Matching a target volume per atom across crystals that contain antimony

We search 13 crystals that contain antimony for one with a volume per atom of 10.4 Å³, within 0.7 Å³, and calculate each candidate in turn with rev-vdW-DF2 in VASP 6.6.1.

Below, each candidate comes with its known mean atomic mass.

| candidate | mean atomic mass (u) |
|---|---|
| GaBSb2 (Aem2) | 81 |
| CoAuSb4 (C2/m) | 124 |
| BiSb3Te4Se2 (R3m) | 124 |
| ScGe2SbTe5 (P3m1) | 106 |
| ZnGeSb2 (P-4m2) | 95 |
| SbTe (P-3m1) | 125 |
| InGeSb3Te7 (P3m1) | 120 |
| GaInSbN (R3m) | 80 |
| BSbN2 (R3m) | 40 |
| Hg2Sb2O5 (P-3m1) | 81 |
| Mn2Sb2O5 (P-3m1) | 48 |
| PdSb4 (Ccce) | 119 |
| In4Sb4Se3S (Cm) | 101 |

We choose candidates using a trend from earlier results for crystals that contain antimony: where the mean atomic mass is higher, the volume per atom is mostly larger. The first candidate is GaBSb2, and its volume per atom comes out as 21.8 Å³. We need a lower result, so we take BSbN2, with a lower mean atomic mass of 40 u. The calculation gives 10.8 Å³. This crystal matches the target of 10.4 Å³, and the search ends.